# What strain along [110] under uniaxial stress gives Re2MoO9 (P4/mmm) the volume per atom we want?

The aim is to find the strain along [110] under uniaxial stress that gives Re2MoO9 (P4/mmm) a volume per atom of 13.536 Å³, within 0.007 Å³. This is worked out with a series of calculations using PBE in SIESTA. Only -3, -2, -1 and 0 % are available as settings for the runs.

A first calculation at 0 % yields 13.669 Å³. Physics gives a clear hint here, since stretching a crystal usually gives it more volume. As the value so far is too high, the next step is −2 %, which yields 13.579 Å³.

A linear estimate from the last two runs points to about −3.0 %. The nearest setting we can use is −3 %, and it gives 13.533 Å³. That is within the tolerance, so the search ends here after three runs.